### Finding the share of Sr replaced by Pb that gives SrLiN (P4_2/mmc) a chosen lattice parameter c

This entry seeks the share of Sr replaced by Pb at which SrLiN (P4_2/mmc) has a lattice parameter c of 7.074 Å. A deviation of 0.008 Å is accepted. The runs use PET-OMat-S in UPET 0.3.1. The permitted settings are 0, 25, 50, 75 and 100 %. Runs at other settings are not possible.

The search starts at 100 %. The value there is 6.950 Å.

The opening run used the extreme setting at one end. Its value lay below the target. The remaining candidates all lie on one side of it. Of these, 75 % comes next. It yields 6.986 Å.

A straight line through the two latest points reaches the target at roughly 14 %. The setting 25 % comes closest. The run there gives 7.070 Å.

The tolerance is met. The search is complete after three runs.